For Zn2CdS3 (P3m1), we look for the biaxial strain in the (0001) plane that gives an in-plane stress of -1.3 GPa (within 0.3 GPa). Calculations with PBE in GPAW will tell us. We can only run the calculation at a fixed set of settings. These are -2.4, -1.2, +1.2 and +2.4 %.

Our starting point is +1.2 %. There the value is 1.4 GPa. We are too high at the moment. Recall that more stretching needs more tensile stress. This points us to -2.4 %, which gives -3.1 GPa. A linear estimate gives about -1.0 %. We pick -1.2 %, the closest available setting. The run gives -1.5 GPa. This is close enough to the target of -1.3 GPa. We stop here.